### Target band gap among crystals that contain germanium

The search covers 13 crystals that contain germanium, with a target band gap of 2.3 eV and a tolerance of 0.2 eV. The band gap of one candidate at a time is calculated with SCAN in GPAW. Prior to these calculations, the structures were relaxed with r2SCAN. The mean atomic mass of each candidate is already known and is listed below.

```
candidate           mean atomic mass (u)
Si8Ge3C (Cm)                          38
Ge3C (P-4m2)                          57
ZnGeTe2 (P4/mmm)                      98
Ge4SnPb (P3m1)                       103
GeO2 (rutile)                         35
CsGeBr3 (R3m)                         89
HfTiGe2O6 (Fm-3m)                     47
Ti2GeO6 (C2)                          29
Ge8Te5Se3 (Cm)                        91
V2Mo2Si5Ge3 (Amm2)                    54
Cs2GeF6 (Fm-3m)                       50
SiGeO4 (I-4)                          27
ZrTiGe (R3m)                          71
```

Earlier results for crystals that contain germanium show that a higher mean atomic mass mostly comes with a smaller band gap. This trend guides the choice of candidates. For ZrTiGe, the first candidate, the band gap comes out as 0.0 eV. The value lies below the target, so HfTiGe2O6, whose mean atomic mass is lower at 47 u, is calculated next. It gives 1.9 eV. Drawing a straight line through the two latest results gives a mean atomic mass of roughly 42 u. Among the candidates left, Si8Ge3C (38 u) is closest and gives 0.0 eV. The result for Si8Ge3C moved away from the target, contrary to the working rule, so the mean atomic mass does not determine the outcome alone. The search continues. With the result too low, the search turns to a lower mean atomic mass. SiGeO4, with 27 u, gives 5.5 eV. Linear estimation from the last two results places the target near a mean atomic mass of 33 u. The closest remaining candidate is GeO2, at 35 u, which gives 2.3 eV. The result agrees with the target of 2.3 eV within the tolerance. The search ends with this crystal.